Runs with PET-OMat-S in UPET 0.3.1 determine at which pressure the density of CuBiSeO (P4/nmm) equals 9.574 g/cm³, within 0.050 g/cm³. The search is limited to the settings 0, 2.5, 5, 7.5 and 10 GPa.

A first run at 0 GPa returns 8.601 g/cm³.

The value so far is too low. Since pressure raises the density, the search moves to 2.5 GPa, which gives 8.883 g/cm³.

A straight line through the last two runs reaches the target at about 8.6 GPa. The nearest available setting is 7.5 GPa, which gives 9.364 g/cm³.

A straight line through the two latest results meets the target near 9.7 GPa, so the next run uses 10 GPa and returns 9.573 g/cm³.

This lies within the tolerance of the target, so the search ends here.